# ZrTi2VC4 (Pmmm): adjusting biaxial strain in the (001) plane to reach a required mean nearest-neighbour distance

We seek the biaxial strain in the (001) plane for which the calculated mean nearest-neighbour distance of ZrTi2VC4 (Pmmm) equals 2.1238 Å within 0.0030 Å. All runs use vdW-DF-cx in SIESTA. The setting can take only the values -3.6, -2.4, -1.2 and 0 %, and each run uses one of these.

At 0 %, the starting point, the result is 2.1415 Å. The current value is too high, and stretching a crystal usually moves its atoms apart. Accordingly, −1.2 % is chosen next. It gives 2.1288 Å. The last step went in the right direction but not far enough. The next run is at −2.4 %, further on, and gives 2.1163 Å. The target of 2.1238 Å falls between the results of two adjacent settings, −2.4 % and −1.2 %. Both miss the tolerance. The nearer result belongs to −1.2 % and is 2.1288 Å. On a straight line between the two results, the target is reached at about −1.7 %.

The table below lists all runs described above, in the order in which they were made.

| strain (%) | mean nearest-neighbour distance (Å) |
|---|---|
| 0 | 2.1415 |
| −1.2 | 2.1288 |
| −2.4 | 2.1163 |